Search over pressure for a target lattice parameter b in GaInTe2 (I222)

At which pressure does GaInTe2 (I222) attain a lattice parameter b of 8.17 Å, within 0.02 Å? The question was addressed by a series of r2SCAN calculations in GPAW. Of all conceivable settings, runs are possible only at 0, 1, 2, 3 and 4 GPa.

The search was started at 0 GPa, where a value of 8.34 Å was obtained. As the result is too high and pressure usually shortens the lattice parameters, the search was moved accordingly. With 1 GPa, 8.22 Å was obtained.

Since the target was approached but not reached, the setting was taken further to 2 GPa, where 8.13 Å was obtained. Neither 1 GPa nor 2 GPa gives a result within the tolerance of the target, although 8.17 Å lies between the two. No further settings are available between them. The best result is 8.13 Å, obtained with 2 GPa, and the target corresponds to about 1.6 GPa on a straight line between the two results.

The following table collects every run described in this section, ordered as they were made.

| pressure (GPa) | b (Å) |
|---|---|
| 0 | 8.34 |
| 1 | 8.22 |
| 2 | 8.13 |